The question was at which biaxial strain in the (001) plane the density of ScAlGa2O6 (Cm) comes to 4.89 g/cm³, within 0.01 g/cm³. I answered it by calculations with LDA in the unnamed plane-wave code. Please keep in mind that the runs are restricted to 0, +1.5, +3 and +4.5 %.

The calculation at +1.5 %, the first of the series, gave 4.79 g/cm³. With the result too low, I relied on the fact that stretching a crystal usually lowers its density. That points towards 0 %, which gave 4.89 g/cm³. As this is within the tolerance, no further runs were needed. The search took two runs in total.